## Selecting a crystal by its maximum zone-centre phonon frequency without LO shift from among crystals of space group P-3m1

Which of 10 crystals of space group P-3m1 has a maximum zone-centre phonon frequency without LO shift of 476 cm⁻¹, within 8 cm⁻¹? The maximum zone-centre phonon frequency without LO shift is calculated for one candidate at a time, with PBE+D3(BJ) in VASP.

For each candidate, the volume per atom has already been calculated. These values are collected in the following table.

| candidate | volume per atom (Å³) |
|---|---|
| Mg2PbN2 | 14.4 |
| ZrTiS4 | 19.9 |
| PtSn2S6 | 20.8 |
| CaMg2N2 | 12.9 |
| NbTeSe | 23.4 |
| GeSeS | 20.8 |
| PtSnS4 | 20.1 |
| ZrPtSe4 | 22.2 |
| HfSeS | 22.8 |
| GeSnSe4 | 23.7 |

The choice is guided by earlier results for crystals of space group P-3m1, which show that those with a larger volume per atom mostly have a lower maximum zone-centre phonon frequency without LO shift.

Starting with GeSnSe4, the maximum zone-centre phonon frequency without LO shift is found to be 271 cm⁻¹. Too low. We move to a smaller volume per atom and take Mg2PbN2, whose volume per atom is 14.4 Å³. The result is 477 cm⁻¹. This agrees with the target of 476 cm⁻¹ within the tolerance, which identifies the crystal sought after two runs.